The target was a volume per atom of 16.87 Å³, within 0.04 Å³, for W3MoS8 (Imm2), to be reached by choosing the biaxial strain in the (010) plane. The calculations were done with GFN1-xTB in tblite 0.8.0. Only -3, -2, -1 and 0 % were available as settings for the runs.

The first calculation was done at -2 % and gave 16.59 Å³. At this point the result was too low. It is known that stretching a crystal usually gives it more volume, so the search moved to -1 %. This gave 16.87 Å³. That value was close enough to 16.87 Å³, and the search stopped there, having taken two runs.